## A target work function among films that contain germanium

We search 8 films that contain germanium for a work function of 4.20 eV, with a tolerance of 0.01 eV. Candidates are calculated one by one using PBEsol in the unnamed code. For each candidate the mean nearest-neighbour distance is already known from previous calculations, as shown below.

| candidate | crystal structure | film | mean nearest-neighbour distance (Å) |
|---|---|---|---|
| TaGe2(11-20) | P6_222 | 9.1 Å | 2.61 |
| Si2Ge3C(11-20) | P3m1 | 5.6 Å | 2.15 |
| WMoSi2Ge2(010) | Amm2 | 9.2 Å | 2.54 |
| Ni9Si16Ge2(311) | – | 15 Å, Ge at the surface | 2.29 |
| Ti5Al12Co5Ge8(010) | – | 10 Å, Ge at the surface | 2.51 |
| Pt5Si4Ge(110) | – | 8 Å, Ge at the surface | 2.36 |
| YPd2Ge2(100) | I4/mmm | 4.2 Å | 2.53 |
| NiPdGe2(010) | P2_1/m | 7.0 Å | 2.35 |

Within films that contain germanium, earlier results show that the work function is mostly smaller when the mean nearest-neighbour distance is larger. Candidates are chosen with this in mind.

Starting with Ti5Al12Co5Ge8(010), we get 4.40 eV.

Since the value is above the target, the next choice is TaGe2(11-20), whose mean nearest-neighbour distance is larger at 2.61 Å. The result is 4.20 eV.

This is the crystal the search was looking for.